Setting the band gap of Ba2HfS4 (I4/mmm) by biaxial strain in the (100) plane

We looked for the biaxial strain in the (100) plane that brings the band gap of Ba2HfS4 (I4/mmm) to 0.676 eV (tolerance 0.006 eV), calculating with LDA in VASP 6.6.1. The crystal structures had been relaxed beforehand with PBE. Calculations can only be run at the following settings: -1.5, -0.75, 0, +0.75 and +1.5 %.

The first run, at 0 %, gives 0.694 eV.

That is too high, and one run does not show which way to go, so we tried +0.75 % next, which gives 0.723 eV.

The last two points, joined by a straight line, meet the target at about -0.47 %. We used -0.75 %, the nearest setting, which gives 0.663 eV.

Neither -0.75 % nor 0 % gets within the tolerance of the target, although 0.676 eV lies between their results and the two settings are neighbours. The nearer is -0.75 %, giving 0.663 eV. Interpolating linearly gives about -0.44 %.